# NbCu2 (P6_422): lattice parameter c as controlled by pressure

Target: a lattice parameter c of 6.9757 Å ± 0.0040 Å for NbCu2 (P6_422). The setting varied is pressure, and each run is a PET-MAD-S 1.6 calculation in UPET 0.3.1. The available settings are limited to 0, 1.5, 3 and 4.5 GPa.

At 0 GPa, the starting point, the result is 7.0558 Å. The current value is too high, and pressure usually shortens the lattice parameters. The search therefore continued with 1.5 GPa, which produced 7.0280 Å. The last two runs, joined by a straight line, point to about 4.3 GPa. Taking the nearest available setting, 4.5 GPa, gives 6.9758 Å. The value is accepted, being within the tolerance, and the search ends.